## Setting the Fermi velocity of CoSi2 (fluorite) by biaxial strain in the (001) plane

Task: find the biaxial strain in the (001) plane at which the Fermi velocity of CoSi2 (fluorite) reaches 7.38 ×10⁵ m/s, within 0.04 ×10⁵ m/s. Calculations use WC in FLEUR. All geometries come from a prior relaxation with PBEsol. The calculations cover -4.5, -3, -1.5 and 0 %. No other settings are available.

First run, at 0 %: 7.56 ×10⁵ m/s. Too high on the first run, which used an end setting. The remaining settings all lie on one side. Next: -3 %. Result: 7.30 ×10⁵ m/s. A straight line through the last two runs reaches the target at about -2.1 %. The nearest available setting is -1.5 %. It gives 7.52 ×10⁵ m/s. No available setting hits the target. 7.38 ×10⁵ m/s lies between the results of the adjacent settings -3 % and -1.5 %, and both are outside the tolerance. The nearer one is -3 %, at 7.30 ×10⁵ m/s. A linear estimate places the target at about -2.5 %.